**Mean nearest-neighbour distance of ZrHfSe4 (R-3m) as a function of biaxial strain in the (0001) plane**

The aim is to set the biaxial strain in the (0001) plane so that ZrHfSe4 (R-3m) reaches a mean nearest-neighbour distance of 2.671 Å, to within 0.002 Å. Calculations with PBEsol in VASP are used for this. We can only run the calculations at -3, -1.5, 0, +1.5 and +3 %.

To begin, we take 0 %. This yields 2.661 Å. The result lies below the target, and one run gives no direction. So we also run at -3 %, which gives 2.681 Å. Fit a straight line to the last two points. It meets the target at about -1.5 %. So the next run is at -1.5 %, the nearest setting, and gives 2.670 Å. That lies within the tolerance. The search is complete after three runs.

For reference, the runs are set out below in the order in which they were done.

| strain (%) | mean nearest-neighbour distance (Å) |
|---|---|
| 0 | 2.661 |
| -3 | 2.681 |
| -1.5 | 2.670 |